The task here is to find the share of Zr replaced by Hf that brings the lattice parameter c of ZrO2 (P2_1/c) to 5.3858 Å, with a tolerance of 0.0040 Å. The answer comes from calculations with MACE-MPA-0+D3(BJ) using MACE 0.3.16. Calculations are available only at the following settings: 0, 25, 50, 75 and 100 %.

Our starting point is 100 %, which gives 5.3104 Å. Since the first run already sat at one end of the range of settings and its value was too low, the remaining candidates all lie on one side of it. Of these, 75 % comes next, and it gives 5.3323 Å. A straight line through the last two runs reaches the target at about 14 %. The nearest available setting is 25 %, which gives 5.3698 Å. From a straight line through the two most recent results, the target lies at about 4 %. So the next run is at 0 %, the nearest available setting. It gives 5.3863 Å. This meets the target. At 0 % the value is 5.3863 Å, and the search took four runs.